Which of 13 crystals that contain indium has a formation energy of -0.51 eV/atom, within 0.07 eV/atom? To find out, the formation energy is calculated with PBEsol in GPAW for one candidate at a time. The table below gives the mean atomic mass of each candidate, which is known beforehand.

| candidate | structure | mean atomic mass (u) |
|---|---|---|
| In4SbAsP2 | Pmm2 | 89.7 |
| GaInCdTe4 | I-4 | 115.3 |
| InCoCu | P6_3/mmc | 79.1 |
| GaIn2Bi3 | C222 | 154.4 |
| Al2InSb3 | I-4m2 | 89.0 |
| InCd2AgS4 | Pmn2_1 | 72.0 |
| In4CuAg | I422 | 105.1 |
| In2Bi | P6_3/mmc | 146.2 |
| Li2AlInSeS3 | P1 | 41.4 |
| YSc4InN6 | C2/m | 39.0 |
| Al2GaInO6 | P-6m2 | 33.5 |
| ScAlGaInAs4 | Pm | 69.5 |
| GaIn2P3 | Cmc2_1 | 65.4 |

The search is guided by a trend seen in earlier results for crystals that contain indium, namely that those with a higher mean atomic mass mostly also have a higher formation energy.

For GaIn2Bi3, the first candidate, the calculation yields 0.01 eV/atom. Since the value is too high, we choose GaInCdTe4, which has a lower mean atomic mass of 115.3 u. The calculation yields -0.33 eV/atom. A straight line through the last two results puts the target at a mean atomic mass of about 94.6 u. Of the candidates left, In4SbAsP2 comes nearest, at 89.7 u, and it gives -0.15 eV/atom. With In4SbAsP2 the value moves away from the target, which shows that the mean atomic mass is not the only factor. We carry on with the search. We are above the target, so a crystal with a lower mean atomic mass comes next. For InCd2AgS4, with 72.0 u, the value is -0.54 eV/atom. This is close enough to the target of -0.51 eV/atom, so this is the crystal we set out to find.